A search among crystals that contain oxygen for a prescribed band gap

The target is a band gap of 4.489 eV, within 0.100 eV, among 11 crystals that contain oxygen. The band gap is obtained for one candidate at a time from evGW@r2SCAN calculations in VASP 6.6.1. The calculations were performed on structures relaxed beforehand with HSE06.

The mean atomic mass of each candidate is already known and is listed below.

```
candidate  structure  mean atomic mass (u)
Li8ZrSnO8       Amm2                  21.9
Li2LaAlO4       C2/m                  30.5
KNbO3           P4mm                  36.0
PbTiO3          P4mm                  60.6
Li8SnPbO8       Amm2                  28.3
Ba3ZnP2O      P4/mmm                  79.3
LaAlAu2O4       C2/m                  78.0
ScAlGa2O6       C2/m                  30.7
Bi2O3          P-3m1                  93.2
ScAlIn2O6       C2/m                  39.8
ScTiO3        Pmn2_1                  28.2
```

In earlier results for crystals that contain oxygen, the mean atomic mass and the band gap mostly move in opposite directions: a higher mean atomic mass goes with a smaller band gap. This is used to select candidates.

Starting with KNbO3, the calculation gives a band gap of 3.514 eV.

As the value falls short of the target, the next candidate is chosen with a lower mean atomic mass. This is Li8ZrSnO8 (21.9 u), which yields 6.594 eV.

A straight line through the last two results puts the target at a mean atomic mass of about 31.5 u. Of the remaining candidates, ScAlGa2O6 comes nearest (30.7 u), and it gives 4.488 eV.

This crystal is the one looked for, and no further candidates need to be examined.